Goal: find one of 13 crystals of space group Imm2 with a minimum direct gap of 1.390 eV, within 0.100 eV. Candidates are calculated one by one with rSCAN in VASP 6.6.1. Earlier calculations provide the volume per atom for all candidates, as listed here.

```
candidate   volume per atom (Å³)
Zn5TeSeS3                 21.812
AlGa2N3                   11.042
AlGa2P3                   20.294
Al2GaSbP2                 23.037
BaSrZr2O6                 14.365
YAlInN3                   11.926
AlGa2Sb3                  29.143
SiGe                      21.420
Ga7As2P3N2                18.009
P3N5                       9.265
Al2GaAsP2                 21.166
ScAlInN3                  10.823
AlGa2As3                  22.843
```

The choice follows a trend seen in earlier results for crystals of space group Imm2. When the volume per atom is larger, the minimum direct gap is mostly smaller. The first candidate is P3N5. Its minimum direct gap comes out as 3.938 eV. This is too high. So a crystal with a larger volume per atom is next: Zn5TeSeS3, with 21.812 Å³. It gives 1.657 eV. A straight line through the last two results points to a volume per atom of about 23.281 Å³. So Al2GaSbP2, with 23.037 Å³, is next. This gives 1.062 eV. A straight line through the last two results puts the target at a volume per atom of about 22.362 Å³. Among those left, AlGa2As3 comes nearest (22.843 Å³). It gives 1.403 eV. This is the crystal the search looked for.